Searching over share of B replaced by Ga for a target entropy at 298 K in BN (zinc blende)

The aim here is to find the share of B replaced by Ga that gives BN (zinc blende) an entropy at 298 K of 13.2 J/(K·mol of atoms), within 0.7 J/(K·mol of atoms). I ran the calculations with PBEsol in VASP. The settings are limited to 0, 25, 50, 75 and 100 %, so any run has to use one of them.

The search began at 0 %, with a result of 3.3 J/(K·mol of atoms). My first run used a setting at one end of the available range, and its value was already too low. That left only the settings on one side, so I ran 25 % next, which gave 6.8 J/(K·mol of atoms).

A straight line through the last two runs reaches the target at about 71 %. The nearest setting available is 75 %, and it gave 13.2 J/(K·mol of atoms). Since this lies within the tolerance, no further runs were needed. The search took three runs in total.